### Looking through crystals of space group Immm for a given mean nearest-neighbour distance

Here 12 crystals of space group Immm are checked one at a time for a mean nearest-neighbour distance of 2.9568 Å, to within 0.0400 Å, using PBE in VASP.

Already known for all candidates is the mean atomic mass, listed below.

| candidate | mean atomic mass (u) |
|---|---|
| AlCu2Ag2 | 74 |
| W3MoSi8 | 73 |
| FePb2O3 | 86 |
| SnPb2Se3 | 128 |
| Al2Ga | 41 |
| Cr3B4 | 28 |
| Co3Ir2 | 112 |
| HgPb2Se3 | 142 |
| HgPb2Te3 | 166 |
| In6Ni4CuAu | 99 |
| Li4AgCl5 | 31 |
| Cd7Se5S2 | 89 |

Among crystals of space group Immm, a higher mean atomic mass has mostly gone with a larger mean nearest-neighbour distance in earlier results. That guides the choice here.

The search opens with FePb2O3, whose mean nearest-neighbour distance is 2.1607 Å. Since the result is too low, we turn to HgPb2Se3, which has a higher mean atomic mass (142 u). It gives 2.9664 Å. This is the crystal we were looking for, so the search stops here.